At which strain along [010] under uniaxial stress does HfTiO4 (C2/m) have a density of 6.339 g/cm³, to within 0.008 g/cm³? We address this with PET-OMAD-S calculations in UPET. Runs were possible only at the settings -3, -1.5, 0, +1.5 and +3 %.

We begin at 0 %. The result is 6.362 g/cm³. The result so far is too high. It is known that stretching a crystal usually lowers its density. The next run therefore uses +1.5 %. It gives 6.324 g/cm³. Between 0 % and +1.5 % there is no further setting to try. The target of 6.339 g/cm³ falls between their results, yet neither is close enough. Of the two, +1.5 % comes closest with 6.324 g/cm³. A straight line through both results crosses the target at roughly +0.9 %.